Search over biaxial strain in the (001) plane for a chosen maximum zone-centre phonon frequency without LO shift of Ba2HfSe2S2 (I4/mmm)

The target is a maximum zone-centre phonon frequency without LO shift of 351.91 cm⁻¹ for Ba2HfSe2S2 (I4/mmm), with a tolerance of 5.00 cm⁻¹. The setting varied is the biaxial strain in the (001) plane. Each run uses SG4 in VASP 6.6.1. Calculations are available only at -1.2, 0, +1.2 and +2.4 %.

Run 1 is at 0 % and gives 362.87 cm⁻¹.

The result is too high. A single run cannot show the direction. The next run is at +1.2 %, and it gives 335.97 cm⁻¹. Between 0 % and +1.2 % there is no further setting. Their results enclose the target of 351.91 cm⁻¹. Neither lies within the tolerance. 0 % is closest, with 362.87 cm⁻¹. The target would be reached at about +0.5 % on a straight line.